A search over the biaxial strain in the (0001) plane for a chosen volume per atom of BaSnF6 (R-3)

We determine, through calculations with PET-OMAD-S in UPET, the biaxial strain in the (0001) plane at which the volume per atom of BaSnF6 (R-3) equals 14.826 Å³ within 0.030 Å³. Only the settings -0.75, 0, +0.75 and +1.5 % were available for the calculations, and any answer must be drawn from them.

We begin at 0 %, which yields 14.636 Å³. The value so far was too low. Because stretching a crystal usually gives it more volume, the next run used +1.5 %, which gave 15.026 Å³. Following a linear estimate of about +0.73 % from the last two runs, we take the closest available setting, +0.75 %, which gives 14.826 Å³. This meets the target of 14.826 Å³ within the tolerance, and the search stops.